Among 15 crystals of space group I-4m2 that contain selenium, a crystal with a minimum optical phonon frequency of 23.6 cm⁻¹, within 2.0 cm⁻¹, was sought. Candidates were calculated one after another with PBEsol in Quantum ESPRESSO.

Earlier calculations had already given the mean nearest-neighbour distance of every candidate. These values were as follows.

| candidate | mean nearest-neighbour distance (Å) |
|---|---|
| Cd5Te3Se2 | 2.72 |
| ZnCd2Te2Se | 2.65 |
| MgZn2Se2S | 2.41 |
| Zn2BeSeS2 | 2.25 |
| MgZn2Se3 | 2.46 |
| Cd2HgTe2Se | 2.74 |
| Cd2HgSeS2 | 2.55 |
| RbMg2AsSe | 2.67 |
| Mg2HgTe2Se | 2.70 |
| Zn2HgTe2Se | 2.59 |
| Zn2HgSe2S | 2.43 |
| Hg5Te3Se2 | 2.74 |
| Hg3SeS2 | 2.57 |
| ZnCd2Se3 | 2.55 |
| Zn5TeSe2S2 | 2.41 |

In earlier results for crystals of space group I-4m2 that contain selenium, those with a larger mean nearest-neighbour distance had mostly shown a lower minimum optical phonon frequency. The candidates were selected on this basis.

ZnCd2Se3 was calculated first and gave 40.1 cm⁻¹. The result exceeded the target, and Mg2HgTe2Se, whose mean nearest-neighbour distance was 2.70 Å, was chosen for its larger mean nearest-neighbour distance. It gave 26.9 cm⁻¹. The value lay above the target. Cd5Te3Se2, with a larger mean nearest-neighbour distance of 2.72 Å, was calculated next and gave 28.8 cm⁻¹. The result for Cd5Te3Se2 moved away from the target, against the rule of thumb, so the mean nearest-neighbour distance was not all that counted. The search went on. A result that high called for a larger mean nearest-neighbour distance. The next candidate, Cd2HgTe2Se, with a mean nearest-neighbour distance of 2.74 Å, gave 23.1 cm⁻¹. This crystal was the one sought, and no further candidates were examined.